Tuning the volume per atom of Ge (diamond) by biaxial strain in the (111) plane

The biaxial strain in the (111) plane is sought at which the volume per atom of Ge (diamond) comes to 23.007 Å³, to within 0.070 Å³. Runs use Tersoff with LAMMPS 22 Jul 2025. Calculations are available only at -2, -1, 0, +1 and +2 %.

First run: 0 %, giving 22.626 Å³. The current result is too low, and stretching a crystal usually gives it more volume. The search therefore moves to +1 %. This gives 22.997 Å³. This value is close enough to 23.007 Å³, so no further runs are needed. Total: two runs.